This search goes through 9 crystals of three elements looking for a band gap of 1.901 eV (tolerance 0.080 eV). Each candidate is calculated on its own, using PBE in Elk 10.4.9. All geometries had been relaxed with r2SCAN before this step.

We already have the mean atomic mass for all candidates, listed here:

```
candidate                  mean atomic mass (u)
Ag4Br3Cl (P-43m)                           88.3
Ta3VC4 (Pmmm)                              80.2
Ta3NbC4 (Pmmm)                             85.5
NaTaN2 (R-3m)                              58.0
Ta2NbSb (Ama2)                            144.1
NaTaO3 (cubic perovskite)                  50.4
Na2PbO2 (C2/c)                             57.0
Cd4CI4 (I4/mmm)                           107.7
KBiO2 (R-3m)                               70.0
```

Earlier results for crystals of three elements show that those with a higher mean atomic mass mostly have a smaller band gap, which helps pick the next candidate.

The first run is Ag4Br3Cl, giving 1.124 eV. Too low, so we chose NaTaN2, with a lower mean atomic mass of 58.0 u. It gives 1.313 eV. That falls short. Trying a lower mean atomic mass with NaTaO3 (50.4 u) gives 2.386 eV. From a straight line through the last two results, we'd want a mean atomic mass near 53.8 u. Na2PbO2 comes nearest (57.0 u) and gives 1.914 eV. So this crystal is the one the search was after. Done after four runs.